### Target volume per atom of HfTaSi2O8 (C2/m): determination of the biaxial strain in the (100) plane

The biaxial strain in the (100) plane is sought at which HfTaSi2O8 (C2/m) has a volume per atom of 12.02 Å³ within 0.01 Å³. Each run is an r2SCAN+D3(BJ) calculation in the unnamed code. Calculations are available only at -2.25, -1.5, -0.75 and 0 %.

A first run at 0 % yields 12.18 Å³. So far the value is too high, and stretching a crystal usually gives it more volume. This points to −0.75 %, which gives 12.10 Å³.

By a straight line through the last two results, the target lies at about −1.50 %. Run at the nearest setting, −1.5 %: 12.02 Å³. The target 12.02 Å³ is met within the tolerance, which ends the search after three runs.